Among 17 crystals of space group R-3c that contain oxygen, which one has a volume per atom of 14.4 Å³, to within 0.1 Å³? Each candidate is calculated in turn with PBE+U, using VASP 6.6.1.

The mean atomic mass needs no calculation, as it is known for all candidates. It is shown in the table below.

| candidate | mean atomic mass (u) |
|---|---|
| Sr3VAgO6 | 47.06 |
| SrFe3O4 | 39.89 |
| Mg3FeCoO6 | 25.79 |
| Sr3MnFeO6 | 42.69 |
| Ca3CrGaO6 | 30.72 |
| BaHfFe2O6 | 52.35 |
| Ca3CrCdO6 | 34.60 |
| Ca3ScCoO6 | 29.10 |
| BaMnC2O6 | 31.23 |
| Sr3CrFeO6 | 42.43 |
| Ba3FeRhO6 | 60.61 |
| Sr3MnIrO6 | 55.09 |
| LaFeO3 | 48.55 |
| Ba3InCoO6 | 61.98 |
| Sr3InFeO6 | 48.14 |
| Ba3CrCoO6 | 56.26 |
| NbMn3AgO6 | 41.96 |

In earlier results for crystals of space group R-3c that contain oxygen, crystals with a higher mean atomic mass have usually had a larger volume per atom. The search makes use of this trend. Our first candidate, Sr3CrFeO6, gives 13.7 Å³. Too low. A higher mean atomic mass should help, so Sr3InFeO6 is next, with a mean atomic mass of 48.14 u. It gives 14.4 Å³. The search ends with Sr3InFeO6, whose value of 14.4 Å³ is within the tolerance.